**Lattice parameter c of InB2SbN2 (P3m1) as a function of pressure**

InB2SbN2 (P3m1): the pressure that gives a lattice parameter c of 10.59 Å within 0.02 Å is sought. Each run uses r2SCAN+rVV10 in VASP 6.6.1. Only 0, 1.5, 3 and 6 GPa are open for calculation.

Starting at 0 GPa: 10.74 Å. Current result: too high. Because pressure usually shortens the lattice parameters, 1.5 GPa is the setting to try next. The run gives 10.67 Å. A straight line through the last two runs reaches the target near 3.2 GPa. Nearest available setting 3 GPa gives 10.58 Å. The target is met within tolerance after three runs. No further runs.